Which of these 10 crystals that contain bismuth has a volume per atom of 18.745 Å³, to within 0.700 Å³? We find out by calculating candidates one after another with PBEsol in VASP.

For reference, the known values of mean atomic mass are:

| candidate | structure | mean atomic mass (u) |
|---|---|---|
| Ni3Sn2BiSb | Cm | 106 |
| InBi2 | P6/mmm | 178 |
| Ge6BiAs | R3m | 90 |
| BiSb3Te5Se | Imm2 | 129 |
| Li3BiO4 | I-42m | 37 |
| AgBiTe2 | P4/mmm | 143 |
| TaPb2BiO6 | C2/m | 90 |
| AlPb2BiO6 | Fm-3m | 75 |
| SrCaFeBiO6 | F-43m | 49 |
| BiSbTe3 | R3m | 143 |

The choice is guided by earlier results for crystals that contain bismuth, where a higher mean atomic mass usually came with a larger volume per atom.

The first candidate is Li3BiO4, and its volume per atom comes out at 11.936 Å³.

The result is below target, so a higher mean atomic mass is called for. AlPb2BiO6 has 75 u and comes out at 12.744 Å³.

Since the value is too low, we try Ni3Sn2BiSb, which has a higher mean atomic mass of 106 u. Result: 18.354 Å³.

This is the crystal we were looking for, so the search stops after three runs.